## TaWS4 (single layer): adjusting biaxial strain in its plane to reach a prescribed film height

At what biaxial strain in its plane does TaWS4 (single layer) attain a film height of 3.08 Å, to within 0.01 Å? Calculations with LDA in SIESTA 5.4.2 are used to answer this. Calculations are available only at the following settings: -3, -1.5, 0, +1.5 and +3 %.

At +3 %, the initial calculation yields 3.05 Å. The initial calculation was made at an extreme setting and produced a value below the target. This leaves only settings on one side, and the search proceeds to 0 %, for which the result is 3.12 Å. The last two results, joined by a straight line, point to about +1.7 %. Calculation at the nearest available setting, +1.5 %, returns 3.08 Å. This is within the tolerance around the target, and no further runs are needed. The search required three runs in total.